For Si3GeSnC3 (Cm), the biaxial strain in the (001) plane is varied until the volume per atom lies within 0.030 Å³ of 14.067 Å³. The volume per atom at each setting is calculated with PBEsol in VASP 6.6.1. Runs are available only at 0, +0.75, +1.5 and +2.25 %.

The first run, at 0 %, gives 13.982 Å³. The current value is too low, and stretching a crystal usually gives it more volume. This points to +1.5 % as the next setting. It gives 14.238 Å³. From the last two runs, a straight line places the target at roughly +0.50 %, so the nearest available setting, +0.75 %, is run next and gives 14.114 Å³. The target of 14.067 Å³ lies between the results for the neighbouring settings 0 % and +0.75 %, but neither is within the tolerance. The closest is +0.75 %, with 14.114 Å³. A straight line between the two results reaches the target at about +0.48 %.

The complete set of runs, in the order they were made, appears in the table below.

| strain (%) | volume per atom (Å³) |
|---|---|
| 0 | 13.982 |
| 1.5 | 14.238 |
| 0.75 | 14.114 |